**Adjusting the pressure to reach a wanted lattice parameter a in RhSn (P2_13)**

The lattice parameter a of RhSn (P2_13) depends on the pressure. We look for the pressure at which it equals 5.081 Å, within 0.002 Å. All runs use PET-OMAD-S in UPET. Runs are possible only at the settings 0, 1.5, 3 and 4.5 GPa.

At 0 GPa, the calculation gives 5.124 Å. The value so far is too high. We know that pressure usually shortens the lattice parameters. This tells us which side to search. The next setting is 1.5 GPa, and it gives 5.109 Å. A straight line through the last two runs reaches the target at about 4.3 GPa. The nearest available setting is 4.5 GPa. It gives 5.080 Å. The tolerance is met. The search took three runs.

The table that follows repeats each run described above. The runs are given in the order in which they were made.

```
pressure (GPa)  a (Å)
0               5.124
1.5             5.109
4.5             5.080
```